## Finding a crystal with a chosen Debye temperature among crystals that contain iron

This entry searches 11 crystals that contain iron for a Debye temperature of 573.1 K. A deviation of 10.0 K is accepted. Each candidate is calculated in turn with PET-OMat-S in UPET. Earlier calculations give the volume per atom of each candidate. The table lists these values.

| candidate | volume per atom (Å³) |
|---|---|
| ThGd2Fe9 (R3m) | 15.4 |
| Mn2FeNi (P4/mmm) | 10.8 |
| CaFe2PbO6 (P4/mmm) | 11.7 |
| MnFeB (P4/nbm) | 8.9 |
| BaFeAgAs2 (I-4m2) | 23.3 |
| Fe2Ni3 (Immm) | 11.1 |
| TiFe2PbO6 (R3) | 11.9 |
| FeCo2Ni (P3m1) | 11.0 |
| MnFe2Co (P-6m2) | 10.3 |
| Lu2FeCoC2 (Pmmm) | 14.3 |
| La2AlFeO6 (R-3) | 11.5 |

Among crystals that contain iron, a larger volume per atom mostly goes with a lower Debye temperature. This rule comes from earlier results. It is used to pick the next candidate.

The calculation for FeCo2Ni comes first. Its Debye temperature is 423.0 K.

The target is higher. Hence MnFeB is tried, whose volume per atom is smaller at 8.9 Å³. Its value is 644.0 K.

If the last two results are joined by a straight line, the target corresponds to a volume per atom of roughly 9.6 Å³. Among those not yet calculated, MnFe2Co (10.3 Å³) is nearest, and the result is 566.5 K.

With this result the search is complete after three runs. This crystal is the answer.